## The maximum zone-centre phonon frequency without LO shift of HfSnO4 (Cmmm) as a function of strain along [100] under uniaxial stress: locating a target value

Our question concerns HfSnO4 (Cmmm): which strain along [100] under uniaxial stress yields a maximum zone-centre phonon frequency without LO shift of 734.05 cm⁻¹ within 2.00 cm⁻¹? We proceed by running PBE calculations in VASP. Since calculations could be done at 0, +1, +2 and +3 % only, the question must be answered among these values.

The first run, at 0 %, gives 738.41 cm⁻¹. Starting from the end of the range gave a value that was too high. That leaves settings on one side only. With +1 % the result is 730.20 cm⁻¹. Here the search finds no suitable setting. 734.05 cm⁻¹ falls between the results of 0 % and +1 %, two neighbouring settings, and both lie outside the tolerance. The closest result is that of +1 %, namely 730.20 cm⁻¹, and a linear interpolation suggests +0.5 %.